Problem: find the biaxial strain in the (0001) plane for which the calculated density of Si3Ge2 (R3m) lies within 0.01 g/cm³ of 3.41 g/cm³. Method: PET-OMat-S, in UPET 0.3.1. Only the following settings are available for runs: 0, +1, +2 and +3 %.

The run at 0 % comes first and gives 3.52 g/cm³.
At this stage the value is too high. Physics helps with the next step: stretching a crystal usually lowers its density. We therefore choose +1 %, which gives 3.46 g/cm³.
From a straight line through the last two points we estimate +1.8 %. The closest setting available is +2 %, giving 3.41 g/cm³.
We have reached the target of 3.41 g/cm³ within the tolerance, which ends the search.